The question: at which strain along [010] under uniaxial stress does the uniaxial stress of WMoSe3S (Pm) reach −3.178 GPa, within 0.300 GPa? Calculations with rev-vdW-DF2 in VASP answer it. Runs are available only at -1.6, -0.8, +0.8 and +1.6 %.

First run: at −0.8 %, the result is −1.524 GPa.

At this point the value is too high. A known fact helps here: more stretching needs more tensile stress. It points the search toward −1.6 %. The value for −1.6 % is −3.153 GPa.

That result is close enough to the target of −3.178 GPa. The search stops here.